The task was to set the biaxial strain in the (001) plane so that GeO2 (rutile) had a minimum direct gap of 1.71 eV, within 0.02 eV. Calculations with LDA in FLEUR answered it. Before these calculations, the structures were relaxed with PBEsol. We could run the calculations at -1.5, 0, +1.5 and +3 % and at no other settings.

We started at 0 %. The result was 1.56 eV. The value lay below the target. One run could not tell us which way to move. At -1.5 %, we got 1.72 eV.

That met the tolerance. The search was over after two runs. The runs, interpolated, put exactly 1.71 eV at about -1.41 %.